Search for the share of Zr replaced by Hf that gives ZrN (rock salt) a target Poisson's ratio

At which share of Zr replaced by Hf does ZrN (rock salt) have a Poisson's ratio of 0.255? A deviation of up to 0.001 is accepted. The search uses PET-OMAD-S calculations run in UPET 0.3.1. Runs are possible only at the following settings: 0, 25, 50, 75 and 100 %.

At 0 %, the first run gives 0.265.
Step one took the extreme setting. The value came out too high. This leaves settings on a single side. 50 % is chosen next. The result is 0.260.
A straight line through the last two runs reaches the target at about 100 %. The nearest available setting is 100 %. It gives 0.248.
The last two results define a straight line. It meets the target near 71 %. The next run is at 75 %, the nearest available setting, and gives 0.255.
The target of 0.255 is met within the tolerance. The search stops here.

The following table gives every run described so far. The rows follow the order in which the runs were made.

```
share replaced (%)  Poisson's ratio
0                             0.265
50                            0.260
100                           0.248
75                            0.255
```